The task is to find which of 10 crystals of space group Fmm2 has a density of states near the Fermi level of 0.43 states/eV per atom, to within 0.02 states/eV per atom. We work through the candidates one by one. The calculations use PBEsol in VASP 6.6.1.

Earlier calculations give the volume per atom for each candidate. They are listed in the table below.

```
candidate,volume per atom (Å³)
AlCu2Sn3,18.852
Al3InAu2,18.254
TaWMo,16.145
Ta3MoSi2,15.452
Fe3PdB2,9.528
Fe3PtB2,9.658
MnCoNi2B2,8.555
Al3Cu2Ru,13.546
Ag2AuSn3,21.175
Ti3MoSi2,14.785
```

I used a trend from earlier results for crystals of space group Fmm2. In these, a larger volume per atom mostly comes with a lower density of states near the Fermi level.

Our first candidate is Fe3PdB2, with a calculated density of states near the Fermi level of 0.60 states/eV per atom. The value is too high, so the next crystal needs a larger volume per atom. We try Al3Cu2Ru (13.546 Å³) and get 0.44 states/eV per atom. It meets the target within the tolerance. The search needed two runs to find this crystal.